**Search over share of Te replaced by S for a target mean nearest-neighbour distance in Sc2Te2Se (single layer)**

This search fixes the share of Te replaced by S for which Sc2Te2Se (single layer) reaches a mean nearest-neighbour distance of 2.62 Å, give or take 0.01 Å. Calculations: PBEsol, VASP. We can run the calculations only at 0, 25, 50, 75 and 100 %.

We begin with 0 %, which yields 2.76 Å. Since the first run already uses an extreme setting and its value is too high, the search can only move one way. 50 % is next and gives 2.62 Å. This is within the tolerance, so the search stops here.